The aim is to find, among 10 crystals of space group R3m, one with an elastic constant C44 of 34 GPa, within 1 GPa. Candidates are calculated one by one with LDA in GPAW. Below is the formation energy for each candidate, as found in earlier calculations.

| candidate | formation energy (eV/atom) |
|---|---|
| ScGaAsP | -0.56 |
| Al2SbAs | -0.28 |
| TiSi4C5 | -0.17 |
| GaInAsP | -0.27 |
| Y2Ni2SiTe | -0.89 |
| BaTiO3 | -3.48 |
| Al2AsP | -0.53 |
| GaAlAs2 | -0.39 |
| B2PN | -0.43 |
| GaTlAsP | -0.07 |

Among crystals of space group R3m, a higher formation energy has mostly gone with a lower elastic constant C44 in earlier results. The choice follows this trend. The search starts with GaTlAsP, which gives 30 GPa. The result falls short of the target, so a crystal with a lower formation energy follows. TiSi4C5, with -0.17 eV/atom, gives 34 GPa. That matches 34 GPa within the tolerance. The search stops after two runs.